This entry determines, by PBE calculations in VASP 6.6.1, the strain along [001] under uniaxial stress at which SiGe3O8 (P2/m) attains a minimum direct gap of 1.913 eV within 0.004 eV. Calculations can be done at -1.6, -0.8, 0, +0.8 and +1.6 % and at no other settings.

The first run, at 0 %, gives 1.853 eV. Too low. To find the direction I need a second point, and at +1.6 % I obtain 1.833 eV. I reverse direction and try −0.8 %, as the last step went the wrong way. It yields 1.875 eV. The direction was right but the step too short. At −1.6 %, further on, the result is 1.914 eV. This is within the tolerance, so I stop here.